For TiSe2 (CdI2 type), the question is which biaxial strain in the (0001) plane gives a volume per atom of 19.688 Å³, with a tolerance of 0.030 Å³. The runs use LDA in CP2K 2026.2. Calculations are available only at -2.4, -1.6, -0.8 and 0 %.

Starting at 0 %, the result is 20.097 Å³. So far the value is too high. It is known that stretching a crystal usually gives it more volume, and this points to -1.6 % as the next setting. The calculation there gives 19.670 Å³. That is close enough to the target of 19.688 Å³, and the search stops here.